# A target defect formation energy among aluminium vacancies

The question is which of 10 aluminium vacancies has a defect formation energy of 6.8 eV, within 0.4 eV. I calculated the defect formation energy with PBEsol in VASP 6.6.1, one candidate at a time. Here is the outward shift of the neighbours for each candidate, taken from earlier calculations:

```
candidate	crystal structure	defect	mean outward shift of neighbours (Å)
AlGa3O6	R3	Al vacancy, cell of 39 atoms	0.18
ScAl2InO6	R3	Al vacancy (site 1 of 2), cell of 39 atoms	0.22
AlCo	CsCl type	Al vacancy, cell of 31 atoms	-0.01
ScAl3In2N6	P3m1	Al vacancy (site 1 of 3), cell of 35 atoms	0.32
Sc3AlN4	Pmmm	Al vacancy, +0.75% biaxial strain in the (100) plane, cell of 31 atoms	0.18
TiTaAl6	P4/mmm	Al vacancy (next to 8 Al and 4 Ti), cell of 31 atoms	-0.01
CaAl9CoAu	P-6m2	Al vacancy (2-fold site), cell of 23 atoms	-0.06
AlBN2	P-4m2	Al vacancy, cell of 63 atoms	0.03
HfTiAl4O10	Amm2	Al vacancy (site 1 of 2), cell of 47 atoms	0.18
Al2InP3	Imm2	Al vacancy, cell of 29 atoms	-0.18
```

What helps here is that, in earlier results for aluminium vacancies, a larger outward shift of the neighbours has mostly come with a higher defect formation energy. So the outward shift of the neighbours can guide which one to check.

I started with the Al vacancy in CaAl9CoAu, which gives 0.8 eV. That's too low, so next is a crystal with a larger outward shift of the neighbours: the Al vacancy in AlGa3O6, at 0.18 Å. It gives 12.3 eV. A straight line through the last two results puts the target at an outward shift of the neighbours of about 0.07 Å. Of the candidates left, the Al vacancy in AlBN2 is closest (0.03 Å), and it gives 7.0 eV. This one meets the target of 6.8 eV, so the search ends here after three runs.